Target: a volume per atom of 21.607 Å³ within 0.020 Å³ for SiGe3 (C2/m). Variable: strain along [001] under uniaxial stress. Calculations: LDA, the unnamed code. Only the settings 0, +1, +2 and +3 % are available for calculation.

First result, at +3 %, is 21.869 Å³. It is known that stretching a crystal usually gives it more volume. With the value too high, the search moves to +1 %, which gives 21.606 Å³. This is close enough to the target, and the search ends here after two runs. For exactly 21.607 Å³, interpolation between runs points to about +1.01 %.